Reaching a target lattice parameter c for GaIn5As3N3 (P3m1) by varying the pressure

Using VASP 6.6.1 with r2SCAN, we search for the pressure at which the lattice parameter c of GaIn5As3N3 (P3m1) comes to 18.3977 Å within 0.0500 Å. Runs are only possible at the following settings: 0, 5, 10 and 20 GPa.

A first calculation at 5 GPa yields 18.4839 Å.

So far the value is too high. Since pressure usually shortens the lattice parameters, the next run moves to the side that this points to, with 20 GPa, and gives 17.9027 Å.

The runs at 5 GPa and 20 GPa fall on either side of the target. A run at 10 GPa, between the two, gives 18.2553 Å.

This search finds no suitable setting. The closest result is 18.4839 Å, from 5 GPa, and it belongs to the neighbouring pair 5 GPa and 10 GPa, whose results lie on either side of the target of 18.3977 Å without either being within the tolerance. A straight line between them reaches the target at roughly 6.9 GPa.